## Selecting one of the films with (100) faces that contain antimony by its ionisation energy

Which of 12 films with (100) faces that contain antimony has an ionisation energy of 4.803 eV, within 0.040 eV? The ionisation energy is calculated for one candidate at a time with PBEsol in GPAW.

The table lists the band gap of each candidate, taken from earlier calculations.

| candidate | crystal structure | film | band gap (eV) |
|---|---|---|---|
| In5BiSb4(100) | Imm2 | 9.3 Å | 0.6 |
| LiSbBr2F2(100) | Pmn2_1 | 3.9 Å | 3.1 |
| GaIn4Sb5(100) | Imm2 | 4.6 Å | 1.0 |
| VSbTe4(100) | Pmn2_1 | 3.6 Å | 0.6 |
| In2BSb3(100) | Imm2 | 4.2 Å | 0.8 |
| AlGa2SbAs2(100) | Imm2 | 4.1 Å | 1.0 |
| GaIn2SbAs2(100) | Imm2 | 8.6 Å | 0.9 |
| Al3Sb2P(100) | Imm2 | 4.2 Å | 1.6 |
| GaIn2Sb3(100) | I-4m2 | 9.0 Å | 0.5 |
| CuSbS2(100) | Pnma | 6.0 Å | 0.2 |
| Cs5Sr2Sb3(100) | I4/mmm | 11.7 Å | 0.2 |
| AlGa2Sb3(100) | Imm2 | 4.3 Å | 1.1 |

The choice follows a trend from earlier results for films with (100) faces that contain antimony: where the band gap is larger, the ionisation energy is mostly higher as well.

AlGa2SbAs2(100) is calculated first and gives 5.003 eV. The value is too high. Moving to a smaller band gap, we take GaIn2SbAs2(100), whose band gap is 0.9 eV, and obtain 4.870 eV. The result lies above the target. A crystal with a smaller band gap comes next, In2BSb3(100) (0.8 eV), and gives 4.778 eV. With this result, the crystal fits the target of 4.803 eV, and no further candidates are needed. The search took three runs.